### Determination of the biaxial strain in the (010) plane that yields a target mean nearest-neighbour distance in AlNi (C2/m)

We determine the biaxial strain in the (010) plane at which the mean nearest-neighbour distance of AlNi (C2/m) reaches 2.4661 Å to within 0.0040 Å, using EAM calculations performed with LAMMPS. Calculations could be carried out only at -2, -1, 0, +1 and +2 %.

At 0 %, the first result is 2.4489 Å. The current value is too low. As stretching a crystal usually moves its atoms apart, the appropriate next setting is +2 %, for which the calculation returned 2.4861 Å. A linear estimate from the last two runs gives about +0.9 %. The nearest setting that can be used is +1 %, yielding 2.4682 Å. With this result inside the tolerance, the search is complete after three runs in total.